The aim is to find, among 14 crystals of space group Pm-3m, a crystal with a maximum zone-centre phonon frequency without LO shift of 1346.3 cm⁻¹, allowing 20.0 cm⁻¹. Calculations with PET-OMat-S in UPET are done for one candidate after another.

Earlier calculations give the mean nearest-neighbour distance of each candidate, as listed in the following table.

| candidate | mean nearest-neighbour distance (Å) |
|---|---|
| Ca3BiAs | 2.994 |
| Zr3VC4 | 2.297 |
| Ca3PCl3 | 2.856 |
| CdCu3O4 | 2.211 |
| Pd4C | 2.232 |
| YB6 | 1.827 |
| Cr3GaN | 2.072 |
| In4Se3S | 2.936 |
| ZnMo3N | 2.217 |
| Co3PbN | 2.131 |
| Ca3SbN | 2.638 |
| Ni3HgC | 2.097 |
| ZnNi3N | 2.034 |
| GaBi3Br3 | 3.079 |

The choice of candidates is guided by earlier results for crystals of space group Pm-3m, in which a larger mean nearest-neighbour distance usually came with a lower maximum zone-centre phonon frequency without LO shift. The first candidate is Ca3BiAs, and its maximum zone-centre phonon frequency without LO shift comes out as 293.6 cm⁻¹. As the value is too low, the next candidate should have a smaller mean nearest-neighbour distance. For YB6, with 1.827 Å, the calculation gives 1337.1 cm⁻¹. This crystal is therefore the one being looked for, and the search stops.